A search was made for the biaxial strain in the (001) plane at which the volume per atom of BaSrTi2O6 (Amm2) equals 12.688 Å³ to within 0.040 Å³, using PBEsol as implemented in the unnamed plane-wave code. Only the settings -2.4, -1.2, 0, +1.2 and +2.4 % can be examined, as the runs are restricted to these values.

At 0 %, the initial run yields 12.226 Å³. Because stretching a crystal usually gives it more volume, a result that is too low points to the side of the range where +2.4 % lies, and the run at that setting gave 12.663 Å³. This is close enough to the target of 12.688 Å³, and the search ended after two runs.